Which of 10 crystals that contain niobium has a formation energy of −0.7310 eV/atom, within 0.0300 eV/atom? We answer this one candidate at a time. Each calculation uses optB88-vdW in CP2K.

Earlier calculations give the mean nearest-neighbour distance of each candidate. The table lists these values.

| candidate | mean nearest-neighbour distance (Å) |
|---|---|
| Ta2NbMoC4 (R3m) | 2.2156 |
| NbSnS4 (P-3m1) | 2.5582 |
| Zr5Nb (Pmmm) | 3.0042 |
| NbInS4 (R-3m) | 2.5848 |
| HfNb2CN2 (P3m1) | 2.2295 |
| NbIr (P4/mmm) | 2.8213 |
| NbWSi3Ge (Pm) | 2.6579 |
| NbMo3Se3S5 (P3m1) | 2.4930 |
| NbMoTeSe3 (P3m1) | 2.6317 |
| TaNb2C3 (Amm2) | 2.2717 |

We limit the rule to crystals that contain niobium. For these, earlier results show that a larger mean nearest-neighbour distance mostly means a higher formation energy. The next candidate is chosen accordingly.

The search begins with NbSnS4. It gives −0.8028 eV/atom. The result lies below the target. So we move to a larger mean nearest-neighbour distance. NbInS4, with 2.5848 Å, gives −0.7474 eV/atom. This matches the target of −0.7310 eV/atom. The crystal sought is found after two runs.